At which biaxial strain in the (0001) plane does Ga3InSbN3 (P3m1) reach a mean nearest-neighbour distance of 2.0987 Å, within 0.0020 Å? We determine this by rVV10 calculations with the unnamed code. In this protocol, the allowed settings are fixed to -2.4, -1.6, -0.8 and 0 %. Intermediate settings cannot be run.

The starting point is -1.6 %, with a result of 2.0956 Å.

Known from physics: stretching a crystal usually moves its atoms apart. With the current value too low, the search moves to -0.8 % and obtains 2.1041 Å. No available setting meets the tolerance. The target of 2.0987 Å falls between the results for the neighbouring settings -1.6 % and -0.8 %, yet both miss it by too much. Closest is -1.6 %, which gave 2.0956 Å. Interpolating linearly between the two results, the target would be reached at about -1.31 %.